# Determination of the biaxial strain in the (11-20) plane that yields a prescribed mean nearest-neighbour distance in SiC (wurtzite)

The biaxial strain in the (11-20) plane at which the mean nearest-neighbour distance of SiC (wurtzite) reaches 1.870 Å, within 0.002 Å, is sought here by calculations with PBE+D4 in VASP 6.6.1. The settings considered here are restricted to -1.6, -0.8, 0, +0.8 and +1.6 %.

At 0 %, a value of 1.881 Å is obtained. It is known that stretching a crystal usually moves its atoms apart. With the current value too high, the calculation was therefore repeated at -0.8 %, which yielded 1.870 Å. The result is therefore sufficiently close to the target of 1.870 Å, and no further runs were needed.